Adjusting the share of Ga replaced by In to obtain a target lattice parameter a for Ga2TeS2 (I4_1md)

Calculations with r2SCAN in the unnamed plane-wave code were used to establish the share of Ga replaced by In at which Ga2TeS2 (I4_1md) attained a lattice parameter a of 7.4081 Å, with a tolerance of 0.0200 Å. The grid of settings comprised 0, 50, 75 and 100 % only.

The search began at 75 %, where the value was 7.5209 Å. A second run was needed to determine the direction, because the value was too high. At 100 % it gave 7.6251 Å. According to a linear estimate based on the last two runs, the target lay at about 48 %. The next run was therefore made at 50 %, giving 7.4103 Å. This agreed with the target of 7.4081 Å within the tolerance, and no more runs were needed after three runs.

The table below lists the complete set of runs, ordered as they were carried out.

| share replaced (%) | a (Å) |
|---|---|
| 75 | 7.5209 |
| 100 | 7.6251 |
| 50 | 7.4103 |